The minimum direct gap of SiSn3O8 (Immm) as a function of biaxial strain in the (001) plane

For SiSn3O8 (Immm), we seek the biaxial strain in the (001) plane that brings the minimum direct gap to 1.39 eV, allowing a deviation of 0.02 eV. The values come from VASP 6.6.1 calculations with PBEsol. Calculations are available at 0, +0.75, +1.5 and +2.25 % and at no other settings.

We begin at +0.75 %, where the calculation yields 1.26 eV. Because one result cannot indicate the direction, and this one lies below the target, a second point at +1.5 % is calculated. It comes out at 1.12 eV. According to a straight line through the two most recent results, the target lies at about +0.05 %. Since the nearest setting available is 0 %, the next run is made there and gives 1.39 eV. Since this falls within the tolerance, the search is complete.